We seek the isotropic strain at which K2S (antifluorite) has a width of the top valence band of 0.34 eV, to within 0.01 eV, and we use PBEsol in the unnamed code to find it. The calculations cover only the settings -3, -2.5, -2, -1, -0.5, 0, +0.5, +1 and +3 %.

The first run, at 0 %, gives 0.23 eV. This value is too low, and one run does not tell us which way to go, so we add a second run at +0.5 %. It gives 0.21 eV. The previous step moves away from the target. We therefore run at -1 %, on the opposite side, and obtain 0.26 eV. The last two runs, joined by a straight line, point to roughly -3.40 %. We choose -3 %, the nearest available setting, and find 0.34 eV. The value falls within the tolerance, which concludes the search.